For LaRu3Ge2 (P6/mmm), which share of Ge replaced by Si gives a density of 8.96 g/cm³? Within 0.05 g/cm³ is close enough. Calculations with PET-OMAD-S in UPET will tell. We can only run the calculations at 0, 25, 50, 75 and 100 %.

At 75 %, the starting point, the value is 8.70 g/cm³.
The result lies below the target, and one run gives no direction. So we also run at 50 %, which gives 8.97 g/cm³.
This meets the target of 8.96 g/cm³. We stop here.